The band gap of crystals of space group P3m1 that contain germanium: a screening for a specified value

Calculations with HSE06 in PySCF are used to find which of 9 crystals of space group P3m1 that contain germanium has a band gap of 0.92 eV to within 0.07 eV, treating one candidate at a time. The crystal structures had been relaxed with PBEsol beforehand. For all candidates, the mean atomic mass is available beforehand, as listed below.

```
candidate,mean atomic mass (u)
SiGe5,65.21
Ge3TeSeS,76.09
SiGe6Sn,72.82
GeC5,22.11
SiGe7,67.06
SiGe5Sn2,78.58
Ge3Sn,84.15
Ge7Sn,78.39
GeSiC2,31.18
```

The choice of the next candidate is guided by earlier results for crystals of space group P3m1 that contain germanium, in which a higher mean atomic mass is mostly accompanied by a smaller band gap.

1. Beginning with Ge7Sn, the calculation yields a band gap of 0.00 eV.
2. Since the value falls short of the target, the next candidate should have a lower mean atomic mass. The calculation for SiGe5, whose mean atomic mass is 65.21 u, gives 0.91 eV.

With this result inside the tolerance, the search identifies this crystal as the one sought.